Identifying a crystal with a set transverse speed of sound among crystals of space group P2_1

The aim is a transverse speed of sound of 3.172 km/s (within 0.090 km/s) among 10 crystals of space group P2_1. SevenNet-0 calculations in SevenNet 0.13.0 treat one candidate at a time. The mean atomic mass of each candidate is already known and listed below.

<table>
<tr><th>candidate</th><th>mean atomic mass (u)</th></tr>
<tr><td>Ru2SiGe</td><td>75.7</td></tr>
<tr><td>GaFe2Sb</td><td>75.8</td></tr>
<tr><td>CoRuSi2</td><td>54.0</td></tr>
<tr><td>Re2SiGe</td><td>118.3</td></tr>
<tr><td>SiCO4</td><td>17.3</td></tr>
<tr><td>WMoO6</td><td>47.0</td></tr>
<tr><td>CrMoSi2</td><td>51.0</td></tr>
<tr><td>TiSiO4</td><td>23.3</td></tr>
<tr><td>SiGeN2O</td><td>28.9</td></tr>
<tr><td>Fe2SiGe</td><td>53.1</td></tr>
</table>

The choice of candidates relies on a trend from earlier results for crystals of space group P2_1: a higher mean atomic mass mostly goes with a lower transverse speed of sound.

1. We begin with CoRuSi2, obtaining 2.710 km/s.
2. A lower mean atomic mass is needed, and SiGeN2O (28.9 u) is calculated next, returning 4.325 km/s.
3. From a straight line through the two latest points, the target lies near a mean atomic mass of 46.8 u. We calculate WMoO6, at 47.0 u, and obtain 2.904 km/s.

The search concluded without a match. Based on the results obtained and the rule guiding the selection, the desired crystal should have a mean atomic mass between 28.9 u and 47.0 u, yet none of the remaining untried candidates falls within this range. The closest computed value, 2.904 km/s, was found for WMoO6.